# Screening crystals with the Heusler structure that contain silicon by formation energy

Which of 10 crystals with the Heusler structure that contain silicon has a formation energy of -0.460 eV/atom, within 0.020 eV/atom? The formation energy is calculated with PBEsol in Quantum ESPRESSO for one candidate at a time.

From earlier calculations, the mean nearest-neighbour distances of the candidates are as follows.

```
candidate  mean nearest-neighbour distance (Å)
Mn2CrSi                                  2.396
FeCo2Si                                  2.403
Co2RuSi                                  2.468
BeCo2Si                                  2.298
Ni2ReSi                                  2.484
FeNi2Si                                  2.414
Ru2SiGe                                  2.558
Mn2MoSi                                  2.476
MnNi2Si                                  2.433
Mo2SiGe                                  2.645
```

For crystals with the Heusler structure that contain silicon, previous results indicate that the formation energy is mostly higher where the mean nearest-neighbour distance is larger. The search uses this to select candidates.

For BeCo2Si, the first candidate, the calculated formation energy is -0.645 eV/atom.

The value falls short of the target, so the search moves to a larger mean nearest-neighbour distance, taking FeCo2Si (2.403 Å). Its result is -0.380 eV/atom.

The last two results, joined by a straight line, point to a mean nearest-neighbour distance of about 2.371 Å. The next candidate is Mn2CrSi, whose mean nearest-neighbour distance of 2.396 Å comes closest, and it gives -0.403 eV/atom.

After three runs, the search closes without a crystal of the required kind. The rule applied throughout, together with the values obtained, points to a mean nearest-neighbour distance between 2.298 Å and 2.396 Å, yet no remaining candidate lies in that range. Of the computed crystals, Mn2CrSi comes nearest, with -0.403 eV/atom.